## Searching crystals of space group Fmm2 for a target minimum direct gap

Goal: among 9 crystals of space group Fmm2, one with a minimum direct gap of 2.84 eV, within 0.30 eV. The minimum direct gap is calculated per candidate with GLLB-SC in GPAW. Structure relaxation was done separately, with PBEsol, before these runs. The mean atomic mass of every candidate is already known and is listed below.

```
candidate,mean atomic mass (u)
Al2Ga2SbAs3,67.49
Ga2In2As3P,78.10
Si3Ge2C3,33.19
Mg2Cd2Te3Se,91.90
ZrSi3O8,25.29
Si3SnO8,27.58
Na2Ga2Te3Se,80.90
HfSi3O8,32.56
Ga2Tl2Te3Se,126.25
```

For crystals of space group Fmm2, earlier results link a higher mean atomic mass to a smaller minimum direct gap in most cases. The choice of candidates follows this rule.

We start with HfSi3O8 and obtain a minimum direct gap of 9.51 eV. We need a lower value and therefore a higher mean atomic mass. The next candidate, Mg2Cd2Te3Se (91.90 u), yields 2.65 eV. Mg2Cd2Te3Se reaches 2.65 eV, close enough to 2.84 eV, after two runs.